Target: a mean nearest-neighbour distance of 2.5892 Å (tolerance 0.0004 Å) for Ge2TeS (Cm), adjusted through the strain along [010] under uniaxial stress. Method: PET-OMAD-S, UPET 0.3.1. Calculations are available only at -4.5, -3, -1.5 and 0 %.

The search starts at −4.5 %, with a result of 2.5809 Å. Because stretching a crystal usually moves its atoms apart and the present value is too low, setting −1.5 % was taken next. It gave 2.5880 Å. The target has not yet been reached in this direction. A run further on, at 0 %, gives 2.5894 Å. 0 % yields 2.5894 Å and thus satisfies the target of 2.5892 Å. The search comprised three runs. Exactly 2.5892 Å is expected at about −0.21 %, as interpolated between the runs.